Finding the biaxial strain in the (100) plane that gives TaW (Cmmm) a chosen maximum zone-centre phonon frequency without LO shift

We want the maximum zone-centre phonon frequency without LO shift of TaW (Cmmm) to come to 199.85 cm⁻¹, give or take 1.00 cm⁻¹, by changing the biaxial strain in the (100) plane. Each run is a calculation with PBEsol in VASP. Only the following settings are available for runs: -3.6, -2.4, -1.2 and 0 %.

Starting at -3.6 %, we find 218.86 cm⁻¹. The result at the extreme setting exceeds the target, which leaves settings on a single side. Of these, -1.2 % is the next to run, and it returns 204.64 cm⁻¹.

If the value changes linearly, the target lies at about -0.4 %. So we take 0 %, the nearest setting, and find 199.38 cm⁻¹. That is within the tolerance, and the search is complete.

For reference, all runs are collected in the following table in the order they were made.

\begin{tabular}{lr}
\hline
strain (\%) & max. phonon at Γ, no LO shift (cm⁻¹) \\
\hline
-3.6 & 218.86 \\
-1.2 & 204.64 \\
0 & 199.38 \\
\hline
\end{tabular}